Using r2SCAN+D3(BJ) in VASP, we calculate the density of 14 crystals of space group P2/m one at a time until we find one at 7.325 g/cm³, within 0.100 g/cm³.

To guide the choice, the table gives the mean atomic mass of every candidate, which we already have.

```
candidate	mean atomic mass (u)
TiSnSe4	80.41
Ga4TeSe3	80.43
BiSbTe3	142.71
GeSnSe4	84.54
BiSbTe2Se	132.98
GeSn3Se8	88.38
PtSnSe4	104.95
GeSeS	61.22
TaPt2SnS8	78.86
HfTaTe2S2	113.13
InSbTe3	123.88
GaCuCl4	45.84
TiSn3Se8	86.31
TaReW2S8	82.61
```

We let earlier results guide the search. For crystals of space group P2/m, those with a higher mean atomic mass have mostly shown a higher density.

A first run for GeSeS yields 4.773 g/cm³. The target lies higher, so we went to a crystal with a higher mean atomic mass: HfTaTe2S2, at 113.13 u, which gives 7.622 g/cm³. A linear estimate from the two most recent results gives a mean atomic mass of about 107.72 u. The nearest remaining crystal is PtSnSe4, with 104.95 u, and it gives 7.369 g/cm³. The result lies close enough to 7.325 g/cm³, which makes this crystal the one we wanted. The search ended after three runs.